**The ionisation energy of films with (110) faces that contain oxygen and a search for a target value**

There are 11 films with (110) faces that contain oxygen to choose from. The aim is an ionisation energy of 7.136 eV, within 0.100 eV. Candidates are calculated one after the other with HSE06@PBE in GPAW. The geometries come from an earlier relaxation with PBEsol, a separate method. We already have the band gap of each candidate from earlier calculations. The values are as follows.

| candidate | crystal structure | film | band gap (eV) |
|---|---|---|---|
| ZrO2(110) | I4_1/amd | 7.1 Å | 5.2 |
| Sr2InPO6(110) | Fm-3m | 5.4 Å | 3.5 |
| LuNbO4(110) | I4_1/amd | 10.1 Å | 5.8 |
| SiGeO4(110) | I4_1md | 8.6 Å | 4.9 |
| Mg5Zn2O7(110) | – | 10 Å, Zn at the surface | 2.9 |
| ZnO(110) | zinc blende | 6.5 Å | 3.0 |
| NbGaO4(110) | C2/m | 10.8 Å | 5.4 |
| Zn5Se3O2(110) | – | 10 Å, O at the surface | 1.4 |
| Si2N2O(110) | Cmc2_1 | 18.8 Å | 5.3 |
| Cd2As2O7(110) | C2/m | 10.9 Å | 3.6 |
| Ge2N2O(110) | Cmc2_1 | 4.9 Å | 3.2 |

We use a rule from earlier results for films with (110) faces that contain oxygen. In these crystals, the ionisation energy mostly rises with the band gap. So a larger band gap points to a higher ionisation energy.

The first crystal tried is Zn5Se3O2(110). The result is 5.921 eV.

Since the result is too low, the next candidate has a larger band gap. It is Mg5Zn2O7(110), whose band gap is 2.9 eV. The calculation gives 7.145 eV.

This value is close enough to 7.136 eV. The search is complete after two runs.